Which of 12 tellurium vacancies has a defect formation energy of 2.4 eV, within 0.1 eV? We calculate the defect formation energy for one candidate at a time, with LDA in CP2K 2026.2.

Earlier calculations give the outward shift of the neighbours of each candidate. The table lists them.

| candidate | crystal structure | defect | mean outward shift of neighbours (Å) |
|---|---|---|---|
| As2Te3 | C2/m | Te vacancy (site 1 of 3), cell of 29 atoms | 0.085 |
| GaGe3BiTe6 | R3m | Te vacancy (site 2 of 6), cell of 32 atoms | 0.315 |
| Sn2Te2SeS | P3m1 | Te vacancy (site 1 of 2), cell of 23 atoms | 0.005 |
| Cd4Te2SeS | Pmm2 | Te vacancy, cell of 31 atoms | -0.180 |
| BiSb5Te6Se3 | Cm | Te vacancy (site 5 of 6), cell of 44 atoms | -0.113 |
| Bi3SbTe6 | – | Te vacancy (site 1 of 6), sheet, cell of 19 atoms | -0.075 |
| AgInTe2 | P-4m2 | Te vacancy, cell of 31 atoms | 0.002 |
| Cd3Hg3Te4Se2 | Cm | Te vacancy (next to 3 Cd and 1 Hg), cell of 23 atoms | -0.155 |
| Cd2TeSe | P-4m2 | Te vacancy, +2% biaxial strain in the (001) plane, cell of 31 atoms | -0.177 |
| TiSnTe2S2 | P3m1 | Te vacancy (next to 3 Ti), cell of 23 atoms | 0.160 |
| Zn2TeSe | R3m | Te vacancy, +0.5% biaxial strain in the (0001) plane, cell of 27 atoms | -0.402 |
| TiMoTe2Se2 | P-6m2 | Te vacancy, cell of 23 atoms | 0.287 |

We draw on earlier results for tellurium vacancies. In these, a larger outward shift of the neighbours mostly means a lower defect formation energy. That steers the choice.

The search begins with the Te vacancy in Cd3Hg3Te4Se2, at a defect formation energy of 2.0 eV.

We need a higher value, so we move to a smaller outward shift of the neighbours. The Te vacancy in Cd4Te2SeS has -0.180 Å and gives 2.3 eV.

So this crystal is the one we want. The search ends.